Which biaxial strain in the (010) plane brings the mean nearest-neighbour distance of PdPt3SiGe3 (Pm) to 2.4587 Å, give or take 0.0010 Å? Runs with PBEsol in VASP 6.6.1 settle it. The available runs cover -1.6, -0.8, 0, +0.8 and +1.6 % and nothing in between.

We start at −0.8 % and obtain 2.4641 Å.
It is known that stretching a crystal usually moves its atoms apart. With the current value too high, the search moves to −1.6 % and obtains 2.4585 Å.
This lies close enough to the target to end the search.